To find the biaxial strain in the (0001) plane that brings the density of Cu5Au3Sb8 (P-3m1) to 9.126 g/cm³ (within 0.010 g/cm³), I ran a series of MACE-MPA-0 calculations with MACE. Only the following settings are available for the runs: -2, -1, 0, +1 and +2 %.

Starting at −2 %, the run gives 9.158 g/cm³. The value so far is too high. Since stretching a crystal usually lowers its density, the next setting to try is 0 %, and that gives 9.006 g/cm³.

The results at −2 % and 0 % fall on either side of the target. A run at −1 %, between the two, gives 9.088 g/cm³. Neither −2 % nor −1 % is within the tolerance, although the target of 9.126 g/cm³ sits between their results and no setting lies between them. The closest result belongs to −2 %: 9.158 g/cm³. A linear estimate places the target at about −1.5 %.